Determination of the biaxial strain in the (0001) plane that yields a prescribed mean nearest-neighbour distance in CoPtO2 (R-3m)

The aim is a mean nearest-neighbour distance of 1.9283 Å for CoPtO2 (R-3m), with a tolerance of 0.0010 Å. The required biaxial strain in the (0001) plane is located by a series of PBEsol calculations in the unnamed plane-wave code. The settings considered here are restricted to 0, +1.5, +3 and +4.5 %.

An initial run is made at +4.5 % and results in 1.9366 Å.
It is known that stretching a crystal usually moves its atoms apart. With the current value too high, the calculation was therefore repeated at +3 %, which yielded 1.9278 Å.
The target is thus reached within the tolerance, and the search was completed after two runs.
By interpolation between the runs, the target of exactly 1.9283 Å is placed at about +3.09 %.